For Cu2PBr (P-6m2), the pressure is sought at which the volume per atom comes to 19.20 Å³, with a tolerance of 0.10 Å³. Each run uses PBE+D3(BJ) as implemented in GPAW 26.7.0. The available runs are restricted to the settings 0, 2, 4 and 6 GPa.

At 0 GPa, the first run yields 20.14 Å³.

The last value was too high. Because pressure lowers the volume per atom, the search continued at 4 GPa, where the value is 18.65 Å³.

The last two results, joined by a straight line, reach the target at roughly 2.5 GPa. At 2 GPa, the nearest available setting, the result is 19.27 Å³.

This lies within the tolerance, and the search is complete after three runs.

Listed in chronological order, the runs were as follows.

| pressure (GPa) | volume per atom (Å³) |
|---|---|
| 0 | 20.14 |
| 4 | 18.65 |
| 2 | 19.27 |